Finding the pressure that gives B2AsN (P-4m2) the wanted lattice parameter c

For B2AsN (P-4m2), I'm looking for the pressure that gives a lattice parameter c of 4.2679 Å ± 0.0030 Å, using revTPSS in VASP 6.6.1. The runs are limited to the following settings: 0, 3, 6 and 9 GPa.

First run at 0 GPa: 4.2853 Å. The value so far is too high. Since pressure usually shortens the lattice parameters, the next run goes to 3 GPa, which gives 4.2673 Å. Close enough to the target of 4.2679 Å. Done after two runs.